Selecting from films that contain boron by ionisation energy

The task was to identify, among 10 films that contain boron, a crystal with an ionisation energy of 4.611 eV ± 0.080 eV. I calculated candidates one by one using PBE in Quantum ESPRESSO.

The table below gives the mean nearest-neighbour distance of each candidate, taken from earlier calculations.

| candidate | crystal structure | film | mean nearest-neighbour distance (Å) |
|---|---|---|---|
| LaBO3(010) | P2_1/m | 5.1 Å | 1.56 |
| LiGeBO4(100) | I-4 | 6.8 Å | 1.59 |
| B4AsPN2(11-20) | R3m | 5.9 Å | 1.60 |
| In2B2SbP3(11-20) | – | 7 Å, Sb at the surface | 2.16 |
| LiBC5(010) | Amm2 | 7.6 Å | 1.50 |
| AlB3N4(11-20) | P3m1 | 4.1 Å | 1.53 |
| In2B2AsP3(11-20) | – | 7 Å, As at the surface | 2.12 |
| LiBC(11-20) | P6_3/mmc | 8.2 Å | 1.75 |
| B4PN3(010) | Cm | 6.8 Å | 1.58 |
| Sr2MgB2O6(100) | C2/m | 12.0 Å | 1.67 |

To choose among the candidates, I rely on earlier results for films that contain boron, which show that those with a larger mean nearest-neighbour distance mostly have a lower ionisation energy.

My first calculation was for B4PN3(010). It gave 5.683 eV. To bring the value down, I picked LiBC(11-20), with a larger mean nearest-neighbour distance (1.75 Å), and got 4.581 eV. With this result inside the tolerance, I have found the crystal, after two runs.